### Locating the biaxial strain in the (001) plane at which Sc3AlIn3N7 (Cm) attains a prescribed volume per atom

We ask what biaxial strain in the (001) plane brings the volume per atom of Sc3AlIn3N7 (Cm) to 11.55 Å³, allowing a deviation of 0.03 Å³. The answer is sought through calculations with PBEsol in Quantum ESPRESSO 7.5. Runs are possible at no settings other than 0, +1, +2 and +3 %, so the question can be answered only to within the spacing of this set.

The first run, at 0 %, gives 11.36 Å³. It is known that stretching a crystal usually gives it more volume. With the current value too low, this fixes the side on which the search must continue, and the run with +2 % returned 11.70 Å³. A straight line through the last two runs reaches the target at about +1.1 %. The nearest available setting is +1 %, which gives 11.53 Å³. With this value inside the tolerance, the search comes to an end.

The table below summarises the full sequence of runs just described, from the first to the last.

<table>
<tr><th>strain (%)</th><th>volume per atom (Å³)</th></tr>
<tr><td>0</td><td>11.36</td></tr>
<tr><td>2</td><td>11.70</td></tr>
<tr><td>1</td><td>11.53</td></tr>
</table>